For TiTaSi3Ge (C2), we search for the biaxial strain in the (100) plane that brings the mean nearest-neighbour distance to 2.521 Å, allowing a deviation of 0.004 Å. All runs use PET-OMAD-S in UPET. Only the following settings are available for runs: -3.6, -2.4, -1.2 and 0 %.

A first calculation at −3.6 % yields 2.493 Å. Because stretching a crystal usually moves its atoms apart, a result that is too low points toward −2.4 %. Running at −2.4 %, we obtain 2.514 Å. Not far enough yet. The next setting along the same direction is −1.2 %, and it gives 2.532 Å. No setting meets the target of 2.521 Å. Its value lies between the results for the neighbouring settings −2.4 % and −1.2 %, but both miss the tolerance. The nearer one is −2.4 %, which gives 2.514 Å. Interpolating linearly between them, the target would be reached at about −1.9 %.